Which of these 15 crystals of space group P-6m2 has a density of states near the Fermi level of 0.23 states/eV per atom, to within 0.01 states/eV per atom? We find out by calculating candidates one after another with rev-vdW-DF2 in CP2K 2026.2. All structures used here come from an earlier relaxation with PBE. The table gives the mean atomic mass of each candidate, which is known in advance.

\begin{tabular}{lr}
\hline
candidate & mean atomic mass (u) \\
\hline
TaW2N3 & 98 \\
SiBC & 17 \\
Zn6GaSb & 73 \\
Mg6GaSb & 42 \\
GaAg6Sb & 105 \\
GaIn6Sb & 110 \\
GaTl6Sb & 177 \\
GaBC & 31 \\
Sc4AlGeC2 & 38 \\
Nb2MoCN2 & 54 \\
Zr4AlGeC2 & 61 \\
TaNbC2 & 74 \\
Hf4AlGeC2 & 105 \\
ZnBC & 29 \\
Ta4AlGeC2 & 106 \\
\hline
\end{tabular}

Within crystals of space group P-6m2, the density of states near the Fermi level is mostly higher when the mean atomic mass is higher, based on earlier results. We lean on that here.

1. Our first run is on TaW2N3, which gives 0.43 states/eV per atom.
2. Too high. Next is SiBC, whose mean atomic mass is lower at 17 u, and it gives 0.21 states/eV per atom.
3. From the last two runs, a linear estimate suggests a mean atomic mass near 24 u. ZnBC is closest among the rest at 29 u, and it comes out at 0.22 states/eV per atom.

This is the crystal we were looking for, so the search stops after three runs.